Biaxial strain in the (0001) plane needed for a chosen mean nearest-neighbour distance in VWSe2S2 (P-6m2)

For VWSe2S2 (P-6m2), we look for the biaxial strain in the (0001) plane that brings the mean nearest-neighbour distance to 2.4207 Å, to within 0.0010 Å, using PBE+D3(BJ) calculations in VASP. The available settings are limited to -3, -2, -1 and 0 %.

First up is 0 %, giving 2.4394 Å.

The value so far is too high. Since stretching a crystal usually moves its atoms apart, the next run uses −2 %, which gives 2.4261 Å.

Using a straight line through the two latest runs, the estimate is about −2.8 %. The nearest setting available is −3 %. Result: 2.4201 Å.

This is close enough to 2.4207 Å, and the search ends.